### Finding a crystal with the wanted Fermi velocity among crystals of four elements

We have 8 crystals of four elements and want the one whose Fermi velocity is 4.32 ×10⁵ m/s, give or take 0.20 ×10⁵ m/s. Using PBEsol in PySCF 2.15.1, we compute the Fermi velocity candidate by candidate. For the structures, we relied on a prior relaxation with PBE.

Here are the candidates with their known mean atomic mass:

| candidate | mean atomic mass (u) |
|---|---|
| ZnHgBiBr (P3m1) | 138.7 |
| ZnHgBiCl (P3m1) | 127.6 |
| NbVCN (P3m1) | 42.5 |
| ZnCrAlFe (P4mm) | 50.1 |
| GaInSbP (P3m1) | 84.3 |
| TaAlCoRu (P4mm) | 92.0 |
| GdAgHgPt (F-43m) | 165.2 |
| GdCdHgPt (F-43m) | 166.3 |

Among crystals of four elements, a higher mean atomic mass mostly goes with a higher Fermi velocity, according to earlier results. That helps us pick the next candidate. Starting with GdAgHgPt, we get 7.08 ×10⁵ m/s. That is too high, so next we take a crystal with a lower mean atomic mass: TaAlCoRu, whose mean atomic mass is 92.0 u. It gives 2.90 ×10⁵ m/s. A straight line through the last two results puts the target at a mean atomic mass of about 116.9 u. Of those left, ZnHgBiCl comes nearest (127.6 u), and it gives 4.26 ×10⁵ m/s. Close enough to 4.32 ×10⁵ m/s. This crystal is the one we were after.